### Finding the biaxial strain in the (100) plane that gives Ge3Sb2Te3S3 (Cm) the wanted mean nearest-neighbour distance

Task: find the biaxial strain in the (100) plane at which the mean nearest-neighbour distance of Ge3Sb2Te3S3 (Cm) reaches 2.5640 Å, within 0.0007 Å. We answer this with r2SCAN calculations in VASP. You can run the calculation at -1.5, -0.75, 0, +0.75 and +1.5 %, but at no other setting.

The first run is at 0 %. It gives 2.5572 Å. The value is too low. We do not yet know the direction. A second run at -1.5 % gives 2.5639 Å. The result is within the tolerance. The search is done.